Which of 12 crystals that contain titanium has a Sommerfeld coefficient of 1.05 mJ/(K²·mol of atoms), within 0.09 mJ/(K²·mol of atoms)? The Sommerfeld coefficient is calculated with PBEsol+DMFT in w2dynamics 1.1.5 on the bands of Quantum ESPRESSO 7.5, one candidate at a time. Before these calculations, all structures were relaxed with r2SCAN. The calculations assume a paramagnet at 600 K. Earlier calculations give the maximum instantaneous d-shell moment for each candidate, as listed below.

```
candidate          structure  max. instantaneous moment of a d shell (μB)
TiTa3Si2                Fmm2                                        1.609
SrTiNiAs2              I-4m2                                        1.617
BaSrTiNbO6             F-43m                                        1.430
Ti4O                   Pm-3m                                        1.692
TiPbS3      cubic perovskite                                        1.463
TiAl3N4                Pm-3m                                        1.447
TiC                  WC type                                        1.508
ScTi5                  P-62m                                        1.687
Ti2Nb4C3               P-3m1                                        1.696
TiW2CN2                 Amm2                                        1.481
Ti6AlSnC2              Fm-3m                                        1.614
TiTaAlC               P6_3mc                                        1.554
```

Guiding the choice here is a trend from earlier results for crystals that contain titanium, in which a larger maximum instantaneous d-shell moment mostly comes with a larger Sommerfeld coefficient. The search begins with TiTa3Si2, which gives 1.58 mJ/(K²·mol of atoms). TiC follows, as its maximum instantaneous d-shell moment of 1.508 μB is smaller and the last result was too high. The result is 0.34 mJ/(K²·mol of atoms). From a linear estimate through the last two results, the target lies near a maximum instantaneous d-shell moment of 1.566 μB. The closest remaining candidate is TiTaAlC, at 1.554 μB, giving 0.74 mJ/(K²·mol of atoms). Across three runs, the search did not find the wanted crystal. Going by the results and the guiding rule, its maximum instantaneous d-shell moment ought to be between 1.554 μB and 1.609 μB. None of the untried candidates is in that range. The closest result came from TiTaAlC, at 0.74 mJ/(K²·mol of atoms).